## Determination of the biaxial strain in the (111) plane that gives AlNi (CsCl type) the required strain normal to the plane

The question addressed here is which biaxial strain in the (111) plane gives AlNi (CsCl type) a strain normal to the plane of 0.4 %, with a tolerance of 0.1 %. The answer is obtained from PBE calculations in CP2K 2026.2. Runs can be carried out at -1.6, -0.8, +0.8 and +1.6 % only.

The search begins at +1.6 %, where the result is -0.7 %.

The present value is too low. As a crystal that is stretched in a plane usually gets thinner across it, the appropriate next setting is -0.8 %. The calculation at this setting gives 0.4 %.

This is sufficiently close to 0.4 %, and the search concludes at this point.